**Tuning the strain normal to the plane of BaTiO3 (P4mm) by biaxial strain in the (100) plane**

Target: a strain normal to the plane of −0.51 % ± 0.10 % for BaTiO3 (P4mm). Parameter varied: biaxial strain in the (100) plane. Method: PBEsol, VASP 6.6.1. No setting other than -1.5, -0.75, +0.75 and +1.5 % can be used in the runs.

At −1.5 % the first result is 1.03 %. At this stage the result is too high, and a crystal that is stretched in a plane usually gets thinner across it. Setting +0.75 % is therefore run next. It gives −0.49 %. At +0.75 %, with −0.49 %, the target is met. The search took two runs.